Selecting among lithium vacancies by defect formation energy

To find which of 10 lithium vacancies reaches a defect formation energy of 3.510 eV within 0.100 eV, the candidates are calculated one after another with SevenNet 0.13.0 at the SevenNet-l3i5 level.

Earlier calculations provide the outward shift of the neighbours for every candidate, as summarised below.

| candidate | crystal structure | defect | mean outward shift of neighbours (Å) |
|---|---|---|---|
| Li3PS4 | I-42m | Li vacancy (site 2 of 2), cell of 31 atoms | -0.164 |
| LiCoAs | P4/nmm | Li vacancy, cell of 23 atoms | -0.006 |
| Li4BrCl3 | R-3m | Li vacancy (next to 6 Cl), cell of 31 atoms | 0.082 |
| LiTi2O4 | spinel | Li vacancy, cell of 27 atoms | 0.055 |
| Li4GeO4 | Cmcm | Li vacancy (site 1 of 2), cell of 35 atoms | 0.101 |
| NaLiNb2O6 | R3 | Li vacancy, cell of 39 atoms | 0.126 |
| Li3CoN2 | Ibam | Li vacancy (next to 1 Co, 5 Li and 4 N), cell of 23 atoms | -0.091 |
| Li16Nb2N8O | R-3 | Li vacancy (next to 6 Li and 4 N), cell of 26 atoms | -0.082 |
| LiAuS | Fddd | Li vacancy, cell of 23 atoms | 0.120 |
| Li4Mg2SiSn | Cmm2 | Li vacancy (site 1 of 5), cell of 31 atoms | -0.341 |

The choice of candidates was guided by earlier results for lithium vacancies, in which a larger outward shift of the neighbours is mostly accompanied by a higher defect formation energy.

The first candidate is the Li vacancy in Li4Mg2SiSn, whose defect formation energy comes out as -0.116 eV.

Because the last value is too low, the Li vacancy in LiTi2O4 is chosen next for its larger outward shift of the neighbours of 0.055 Å, yielding 2.313 eV.

The value lies below the target, which points to a candidate whose outward shift of the neighbours is larger. For the Li vacancy in NaLiNb2O6, with 0.126 Å, the result is 4.508 eV.

Drawing a straight line through the two most recent results places the target at an outward shift of the neighbours of roughly 0.094 Å, which leads to the Li vacancy in Li4GeO4 (0.101 Å) and a result of 3.667 eV.

Because the last value is too high, the Li vacancy in Li4BrCl3 is chosen next for its smaller outward shift of the neighbours of 0.082 Å, yielding 3.494 eV.

This value matches the target of 3.510 eV within the tolerance, so this crystal is the one sought.